Calculations with PBE+D3(BJ) in VASP 6.6.1 were used to find the biaxial strain in the (0001) plane that brought the minimum direct gap of ZrSnO4 (P-3m1) to 2.138 eV, within 0.030 eV. Runs were possible only at -1.5, -0.75, 0, +0.75 and +1.5 %.

A first calculation at -1.5 % gave 2.575 eV. The result of the first run, made at an end of the range of settings, was too high. That left only the settings on one side. 0 % was tried next and gave 2.296 eV. A straight line through the last two runs reached the target at about +0.85 %. The nearest available setting was +0.75 %, which gave 2.156 eV. That met the target within the tolerance. The search was closed after three runs.